The search concerned WSe2 (P6_3/mmc): at which biaxial strain in the (0001) plane would its maximum zone-centre phonon frequency without LO shift be 304.52 cm⁻¹, within 0.80 cm⁻¹? It was carried out with GFN1-xTB in tblite. Calculations could be performed at 0, +1, +2 and +3 %, and at these settings alone.

A first run was made at +3 %. It gave 298.40 cm⁻¹. A value that was too low came from the first run, which had used the outermost setting. This left settings on a single side, and the run with +1 % that came next gave 306.85 cm⁻¹. The last two runs, joined by a straight line, pointed to about +1.6 %. The next run was therefore made at +2 %, the nearest setting available, and gave 302.76 cm⁻¹. The search ended without success. Between the neighbouring settings +1 % and +2 % the result crossed the target of 304.52 cm⁻¹, but both values lay outside the tolerance. The nearer of the two was +2 %, at 302.76 cm⁻¹, and a straight line between them gave about +1.6 % for the target.